## Matching a required phonon-limited resistivity at 300 K within a set of crystals that contain tantalum

Using PBEsol in the unnamed plane-wave code, the phonon-limited resistivity at 300 K is calculated for one candidate after another, in order to find which of 16 crystals that contain tantalum reaches 26 μΩ cm within 1 μΩ cm. The Drude plasma energy of each candidate is known from earlier calculations and is listed below.

| candidate | Drude plasma energy (eV) |
|---|---|
| Ta3Pd2 (I4/mmm) | 5.119 |
| Ta2WN3 (Amm2) | 4.278 |
| Ta3Mo2 (I4/mmm) | 7.267 |
| TaW2 (P-3m1) | 7.401 |
| TaMoC2 (P-3m1) | 4.958 |
| TaB (Cmcm) | 5.153 |
| ZrTaSi (Ima2) | 3.959 |
| TaIr3 (Cu3Au type) | 5.400 |
| TaWSi (Ima2) | 4.265 |
| HfTaCN (P4/mmm) | 7.990 |
| TaSiGe (I4mm) | 5.673 |
| TaV2CN2 (P3m1) | 3.530 |
| TaNbC2 (P-3m1) | 4.731 |
| TaVN (P3m1) | 5.105 |
| Ta2C (Pnnm) | 3.384 |
| Hf2TaN3 (P-6m2) | 4.307 |

The choice is guided by earlier results for crystals that contain tantalum: where the Drude plasma energy is higher, the phonon-limited resistivity at 300 K mostly takes a smaller value. The search begins with TaSiGe. Its phonon-limited resistivity at 300 K is calculated to be 10 μΩ cm. The value is too low. Taking ZrTaSi next, whose Drude plasma energy is 3.959 eV and thus lower, gives 26 μΩ cm. As this agrees with the target value of 26 μΩ cm within the tolerance, this crystal is the one sought.